Of 9 crystals that contain tin, one is sought whose effective electron mass is 0.31 mₑ, within 0.01 mₑ. Runs use r2SCAN in VASP, one candidate after another. Geometries come from an earlier relaxation with PBE. Each candidate has a known band gap from earlier calculations. They are as follows.

| candidate | structure | band gap (eV) |
|---|---|---|
| CaSn2PbO6 | Pmm2 | 1.8 |
| MgSn4O5 | R3m | 0.4 |
| Si3SnO8 | C2 | 4.0 |
| CdSiGeSnO7 | P1 | 2.7 |
| SiGeSn2O8 | Pm | 1.9 |
| SnSiO4 | C222_1 | 3.5 |
| SiGeSnN4 | Pm | 1.9 |
| Mg4SiSnO8 | F-43m | 3.7 |
| Hf3SnO8 | Pmm2 | 3.2 |

Among crystals that contain tin, a larger band gap has mostly gone with a larger effective electron mass in earlier results. The search uses this as a guide, within crystals that contain tin.

The search starts with CaSn2PbO6, whose effective electron mass comes out at 0.26 mₑ.

The result falls short. Choosing a larger band gap leads to SiGeSn2O8 (1.9 eV), which gives 0.24 mₑ.

For SiGeSn2O8, the result moved away from the target rather than towards it. Band gap is therefore not the whole story. The search continues. Since the value is too low, CdSiGeSnO7 is chosen for its larger band gap of 2.7 eV. Its result is 0.31 mₑ.

The crystal matches the target of 0.31 mₑ, so no further crystals need checking.